At which number of layers does the band gap of ZrS2 (CdI2 type) reach 0.634 eV, within 0.020 eV? We answer this with calculations using LDA in CP2K. The available settings are 1, 2, 3 and 5 layers. Values between them cannot be run.

The first setting tried is 2 layers, which gives 0.843 eV.

The result is too high, and one point does not give a direction. A second run at 5 layers gives 0.633 eV. The target is reached at 5 layers, where the result is 0.633 eV. This required two runs.